For Ga4Se3S (P3m1), I searched for the biaxial strain in the (0001) plane that gives a volume per atom of 23.8 Å³ within 0.1 Å³, using PBE+D3(BJ) in GPAW. There are no runs outside -2, -1, 0, +1 and +2 %, so intermediate settings cannot be checked.

I began at +1 % and got 24.1 Å³. The value so far is too high. Since stretching a crystal usually gives it more volume, the next setting to try is −1 %, which gives 23.5 Å³.

A straight line through the last two runs hits the target at about 0.0 %. The nearest available setting is 0 %, which gives 23.8 Å³. This meets the target within the tolerance. Total: three runs.